## Selecting one of the point defects in crystals that contain nitrogen by its maximum gap near the Fermi level

Which of 11 point defects in crystals that contain nitrogen has a maximum gap near the Fermi level of 1.2 eV, within 0.1 eV? To answer this, I calculated the maximum gap near the Fermi level of one candidate after another with PBEsol in Quantum ESPRESSO 7.5. From earlier calculations, I have the following values of distance to the site's neighbours for the candidates.

| candidate | crystal structure | defect | mean distance to neighbours (Å) |
|---|---|---|---|
| Si3N4 | P31c | Sb-doped, cell of 28 atoms | 2.0321 |
| Zr2SN2 | C2/m | As-doped, +2.4% biaxial strain in the (11-20) plane, cell of 35 atoms | 3.2107 |
| GaInN2 | P3m1 | Si-doped, cell of 36 atoms | 2.3245 |
| Sc2Al2InN5 | R-3m | 12.5% Zr | 2.2106 |
| BN | wurtzite | 12.5% C | 1.5907 |
| AlGa2N3 | P3m1 | 25% Zn | 1.9800 |
| Al5GaN6 | R3 | 16.7% C | 1.9722 |
| InAlN2 | Pmn2_1 | 6.25% O | 2.0752 |
| ZrSi2Ge3N8 | R-3m | C-doped, cell of 28 atoms | 1.8579 |
| GaIn3N4 | P-42m | 8.33% Pb, +0.75% biaxial strain in the (001) plane | 2.2151 |
| Sc2GaInN4 | P3m1 | Sn-doped, cell of 32 atoms | 2.1511 |

Among point defects in crystals that contain nitrogen, a larger distance to the site's neighbours has mostly gone with a smaller maximum gap near the Fermi level in earlier results, and I chose candidates accordingly. The maximum gap near the Fermi level of AlGa2N3 with 25% Zn, the first candidate, is 1.4 eV. Because this is too high, I picked Sb-doped Si3N4 next, with a larger distance to the site's neighbours (2.0321 Å). The calculation yields 1.6 eV. The result of Sb-doped Si3N4 departs from the expected trend and moves away from the target, so more than the distance to the site's neighbours is involved. The search went on. To bring the result down, I turned to Sn-doped Sc2GaInN4, which has a larger distance to the site's neighbours of 2.1511 Å. Its result is 1.2 eV. The search therefore ends here, with this crystal as the one sought.